At which biaxial strain in the (001) plane does the density of GaN (zinc blende) reach 5.996 g/cm³, within 0.010 g/cm³? This was determined by PBEsol calculations in VASP 6.6.1. Calculations are available only at -2.4, -1.2, 0, +1.2 and +2.4 %.

A first calculation at 0 % gives a value of 6.117 g/cm³. So far the value is too high. It is known that stretching a crystal usually lowers its density. The search therefore continues with +1.2 %, and the result is 6.053 g/cm³. A linear estimate from the last two results places the target near +2.3 %, so the next run is made at +2.4 %, yielding 5.995 g/cm³. The tolerance is satisfied with this run, which concludes the search after three runs.